This study searches for the share of Se replaced by S that brings the maximum zone-centre vibration frequency of Ga2Se5 (C2/m) to 419 cm⁻¹, to within 1 cm⁻¹, using r2SCAN+D3(BJ) calculations in the unnamed plane-wave code. Only the settings 0, 40, 60, 80 and 100 % were available for the runs.

A first calculation at 100 % returns 421 cm⁻¹. The opening run sat at one end of the available settings, and the value it produced was too high. The remaining candidates all lie on one side, so 80 % comes next. Its result is 416 cm⁻¹. Both neighbouring settings, 80 % and 100 %, miss the tolerance, although the target of 419 cm⁻¹ lies between their results. The search therefore reports 100 % as the closest, with 421 cm⁻¹. Interpolating linearly between the two results gives an estimate of about 92 %.